Pressure as a means to set the mean nearest-neighbour distance of FeSbO2F2 (C2/c)

We determine, with PBEsol in Quantum ESPRESSO, the pressure at which FeSbO2F2 (C2/c) attains a mean nearest-neighbour distance of 1.940 Å to within 0.001 Å. The accessible settings are restricted to 0, 2, 4, 6 and 8 GPa.

The first run, at 0 GPa, gives 1.960 Å. Because pressure usually brings the atoms closer together, a value that is too high points to 4 GPa. It gives 1.946 Å. A linear estimate from the last two runs points to about 5.7 GPa. We run the nearest setting, 6 GPa, and obtain 1.940 Å. This is within tolerance of the target, and no further runs are needed.